The lattice parameter c of TaCuAg2Te4 (P-42m) is to be brought to 5.94 Å, within 0.02 Å, by adjusting the pressure. All runs use SevenNet-l3i5 in SevenNet 0.13.0. The runs were restricted to 0, 1.5, 3 and 6 GPa, and no other settings can be evaluated.

A first calculation is made at 0 GPa, with the result 6.07 Å.
At this stage the result is too high. It is known that pressure usually shortens the lattice parameters. The search therefore moves to 3 GPa, where the value is 5.88 Å.
A linear estimate from the last two results places the target near 2.1 GPa. At 1.5 GPa, the closest setting available, the value is 5.95 Å.
With this result inside the tolerance, the search stops.